The task is to pick from 14 crystals of space group P-6m2 that contain platinum the one whose transverse speed of sound is 2.66 km/s, to within 0.05 km/s. Each candidate in turn is calculated with PET-OMat-S, using UPET 0.3.1. The volume per atom of every candidate is known from earlier calculations. The table lists them.

| candidate | volume per atom (Å³) |
|---|---|
| Ag4Pt3Ir | 16.27 |
| Pt3Ru3W2 | 14.84 |
| PtRu5 | 14.09 |
| Co6NiPt | 11.51 |
| NiPtRu2 | 13.62 |
| NiCu6Pt | 12.25 |
| TiAgPt2 | 16.22 |
| DyFePt4 | 17.85 |
| MnFe4CoPt2 | 12.76 |
| MnFe2Pt | 12.75 |
| SrAlPt | 25.06 |
| Ag4PtIr3 | 16.04 |
| Ni2CuPt | 12.56 |
| CoCuPt2 | 13.78 |

Earlier results for crystals of space group P-6m2 that contain platinum link the two properties: a larger volume per atom usually means a lower transverse speed of sound. We use this to choose.

Ag4PtIr3 is tried first. Its transverse speed of sound is 1.98 km/s. This lies below the target. We move to a smaller volume per atom and pick Co6NiPt (11.51 Å³). It gives 2.91 km/s. With a straight line through the last two results, we expect the target near a volume per atom of 12.73 Å³. We take MnFe2Pt (12.75 Å³) and get 2.68 km/s. This crystal fits. No further candidate is needed.